Among 12 crystals of three elements, one with a band gap of 4.16 eV, within 0.10 eV, is sought. The band gap is calculated for one candidate at a time at the r2SCAN+rVV10 level with VASP. The crystal structures were not relaxed in these calculations but taken from a prior relaxation with HSE06+D3. For every candidate, the mean atomic mass is already available and is listed below.

| candidate | mean atomic mass (u) |
|---|---|
| H7C11N (P2_1/c) | 8.1 |
| La2Te2S (R-3m) | 113.0 |
| As2Te2S (R-3m) | 87.4 |
| InSbS (Pm) | 89.5 |
| AlIn2Se3 (P1) | 82.3 |
| YSiTe3 (P-31m) | 100.0 |
| ZrSn3Se8 (P-3m1) | 89.9 |
| Sb5As3Se12 (Pm) | 89.1 |
| Mo2SeS3 (Pm) | 61.2 |
| Al2Si4O11 (P-1) | 20.1 |
| InSbSe (Pm) | 105.2 |
| AgC2N3 (Cmcm) | 29.0 |

In previous results for crystals of three elements, the mean atomic mass and the band gap tend to move in opposite directions, so a higher mean atomic mass is taken to indicate a smaller band gap when candidates are selected. For InSbS, chosen as the starting candidate, the band gap is found to be 1.10 eV. The value falls short of the target, so a candidate with a lower mean atomic mass is chosen. For Al2Si4O11 (20.1 u), 4.84 eV is obtained. Linear estimation based on the last two results indicates a mean atomic mass of roughly 32.7 u. The candidate nearest to this, AgC2N3 at 29.0 u, results in 3.42 eV. The search was concluded without a match. Based on the results obtained and the selection rule applied, the sought crystal is expected to have a mean atomic mass between 20.1 u and 29.0 u, but no untried candidate falls within this interval. The closest result, 4.84 eV, was obtained for Al2Si4O11.